We searched for the pressure at which Si3C2 (Imm2) had a lattice parameter a of 2.7556 Å, allowing a deviation of 0.0060 Å. All runs used PBE in VASP 6.6.1. We restricted ourselves to 0, 5, 10, 15 and 20 GPa, because no calculations could be carried out at any other setting.

Our first run was at 0 GPa. It gave 2.8542 Å. At this point the value was too high. We knew that pressure usually shortens the lattice parameters, so we chose 10 GPa as the next setting, on the side that this pointed to. It gave 2.7819 Å. We drew a straight line through the last two results. It crossed the target at about 13.6 GPa, so we ran the nearest available setting, 15 GPa, and got 2.7536 Å. This met the target of 2.7556 Å within the tolerance, so we stopped.